Selecting one of the films with (110) faces by its electron affinity

We search 15 films with (110) faces for an electron affinity of 2.939 eV, within 0.100 eV. Each candidate is calculated in turn with PBE in GPAW. For each candidate, the mean nearest-neighbour distance from earlier calculations is shown in the table.

| candidate | crystal structure | film | mean nearest-neighbour distance (Å) |
|---|---|---|---|
| RbNaICl(110) | P4mm | 9.7 Å | 2.953 |
| LiGaTe2(110) | I-42d | 6.8 Å | 2.619 |
| BaSrO2(110) | P4/mmm | 5.4 Å | 2.477 |
| AgGaS2(110) | I-42d | 4.1 Å | 2.302 |
| Li3Sb(110) | Fm-3m | 9.3 Å | 2.718 |
| ZnS(110) | zinc blende | 11.6 Å | 2.312 |
| CuCl(110) | zinc blende | 3.8 Å | 2.251 |
| Al3PN2(110) | Cmc2_1 | 10.1 Å | 1.962 |
| LiI(110) | rock salt | 10.6 Å | 2.862 |
| AlCuS2(110) | I-42d | 7.6 Å | 2.240 |
| SiS2(110) | I-42d | 12.0 Å | 2.108 |
| TiSnS4(110) | Imma | 7.6 Å | 2.402 |
| BaSe(110) | rock salt | 14.1 Å | 3.222 |
| ZnTe(110) | zinc blende | 6.6 Å | 2.622 |
| GaCuSe2(110) | I-42d | 6.0 Å | 2.399 |

Earlier data on films with (110) faces show a trend. A larger mean nearest-neighbour distance mostly comes with a smaller electron affinity.

First candidate: LiGaTe2(110). Result: 3.760 eV.

The value is above the target, so we pick a larger mean nearest-neighbour distance. LiI(110) has 2.862 Å and gives 2.187 eV.

A straight line through the last two results puts the target at a mean nearest-neighbour distance of about 2.746 Å. Of those left, Li3Sb(110) is nearest, with 2.718 Å. It gives 2.870 eV.

This meets the target of 2.939 eV. The search ends here.